Control of phonon-limited electron mobility at 300 K normal to the strained plane in CaSe (rock salt) by biaxial strain in the (001) plane

Using PBEsol in Quantum ESPRESSO 7.5, runs at several settings of the biaxial strain in the (001) plane are made until the phonon-limited electron mobility at 300 K normal to the strained plane of CaSe (rock salt) lies within 2 cm²/(V s) of 79 cm²/(V s). For the mobility, the bands were fitted to HSE06 in VASP, and the electron–phonon couplings come from a GGA in Quantum ESPRESSO. Calculations are available only at -1.2, 0, +1.2 and +2.4 %.

The search begins at 0 %, with a result of 76 cm²/(V s). The result is too low. With only one point the direction is unknown, so the next run is at -1.2 %, giving 84 cm²/(V s). Between the adjacent settings -1.2 % and 0 % the result crosses 79 cm²/(V s), but neither run is within the tolerance. Of the two, 0 % comes closest with 76 cm²/(V s). Interpolating linearly, the target would be reached near -0.4 %.